Candidates are calculated one after another until one has a density of states near the Fermi level of 0.114 states/eV per atom, within 0.020 states/eV per atom. The pool holds 8 crystals of space group Immm. The method is SCAN+rVV10 in VASP. These calculations start from structures relaxed with r2SCAN.

The following table lists each candidate with its mean atomic mass.

\begin{tabular}{lr}
\hline
candidate & mean atomic mass (u) \\
\hline
In3SbTe2 & 120.2 \\
TiPd2 & 86.9 \\
Sr3Mn2O5 & 45.3 \\
NbPd2 & 101.9 \\
TaPd2 & 131.3 \\
Sr3Cu2O5 & 47.0 \\
Ba2CuO3 & 64.4 \\
Pd2Mo & 102.9 \\
\hline
\end{tabular}

Earlier results for crystals of space group Immm show a trend. Those with a higher mean atomic mass mostly have a higher density of states near the Fermi level. This guides the choice of candidate. The calculation for TiPd2 comes first. Its density of states near the Fermi level is 0.476 states/eV per atom. The target is lower. Hence Sr3Mn2O5 is tried, whose mean atomic mass is lower at 45.3 u. Its value is 0.127 states/eV per atom. This crystal is the one that was looked for.